The question is which of 11 crystals of space group Pm-3m has a volume per atom of 15.2 Å³, within 0.6 Å³. It is answered by calculating the volume per atom of the candidates one by one, with PBEsol in the unnamed plane-wave code.

Each candidate has a known mean atomic mass, and these values are listed in the following table.

```
candidate  mean atomic mass (u)
Lu4Sb3P                   137.0
NbV3C4                     36.7
Zr4CN3                     52.4
Zr3NbN4                    52.8
NiPd3Si8                   50.2
Sr3CaO4                    45.9
Lu4As3P                   119.5
Lu4Bi3P                   169.7
Cs3RbF4                    70.0
TaO                        98.5
CsK3F4                     40.8
```

For crystals of space group Pm-3m, the mean atomic mass and the volume per atom have mostly risen together in earlier results: a higher mean atomic mass went with a larger volume per atom. The next candidate is chosen on this basis. First, NbV3C4 is calculated, and a value of 9.4 Å³ is found. The value is too low. The next candidate is therefore Cs3RbF4, whose mean atomic mass of 70.0 u is higher, and 25.5 Å³ is found for it. A linear estimate from the last two results gives a mean atomic mass of about 48.7 u for the target. Among those left, NiPd3Si8 is nearest with 50.2 u. It gives 15.2 Å³. The target, 15.2 Å³, is met within the tolerance, so the search ends with this crystal after three runs.